Adjustment of share of Ti replaced by Hf to reach the required lattice parameter a of TiC (rock salt)

Calculations with PBE in ABINIT 10.8.3 were run to find the share of Ti replaced by Hf that brought the lattice parameter a of TiC (rock salt) to 4.662 Å within 0.020 Å. Runs were restricted to 0, 25, 50, 75 and 100 %.

A first calculation at 75 % returned 4.587 Å. The result fell short of the target, and a single run did not show which way to go. A second run at 25 % gave 4.431 Å. A straight-line estimate through the last two results gave roughly 99 %. Rounded to the nearest available setting, 100 %, this yielded 4.651 Å. This was within the tolerance, and the search ended after three runs.